The aim is to find, among 11 crystals of space group P-1, a crystal whose band gap is 4.36 eV to within 0.20 eV. Candidates were calculated one after another using r2SCAN in VASP 6.6.1. Before these calculations, all structures were relaxed with PBEsol.

For every candidate, the mean atomic mass is known beforehand and given below.

| candidate | mean atomic mass (u) |
|---|---|
| SrCdAs2O7 | 41.99 |
| Al2Fe3Si3 | 38.22 |
| Sn3TeSeS2 | 89.55 |
| MgMoH2O5 | 22.47 |
| Zn2CuAs2O8 | 36.32 |
| Ca2MgP2H4O10 | 17.39 |
| VCdBiO6 | 52.04 |
| LiMn3CrO8 | 27.06 |
| ZnCuH4S2O10 | 19.84 |
| HfPt8Mo | 183.51 |
| Ca2MgAs2H4O10 | 22.02 |

The selection is guided by earlier results for crystals of space group P-1: in these, a higher mean atomic mass mostly goes with a smaller band gap.

A first calculation on Ca2MgAs2H4O10 yields 4.67 eV. As the result exceeds the target, the search moves to a higher mean atomic mass. The next candidate, LiMn3CrO8 (27.06 u), yields 0.47 eV. The value lies below the target. MgMoH2O5, whose mean atomic mass is lower at 22.47 u, is therefore calculated next and gives 4.46 eV. This crystal meets the target within the tolerance and is the one sought.